Calculations with VASP at the PBEsol level are employed to determine the pressure at which the lattice parameter a of MnNi (Amm2) equals 3.9376 Å within 0.0050 Å. Because runs can be performed only at 0, 5, 10 and 15 GPa, the discussion that follows is confined to these settings.

The opening run is made at 0 GPa and returns 4.0088 Å.

The result so far was too high, and since pressure usually shortens the lattice parameters, the next run used 10 GPa, which gave 3.9510 Å.

The last step did not go far enough, so the search advances to 15 GPa, obtaining 3.9271 Å.

The search thus closed without success. Between the adjacent settings 10 GPa and 15 GPa the result passes through the target of 3.9376 Å, yet neither of them lies within the tolerance. The nearer is 15 GPa, which gives 3.9271 Å, and linear interpolation between the two results points to a setting of about 12.8 GPa.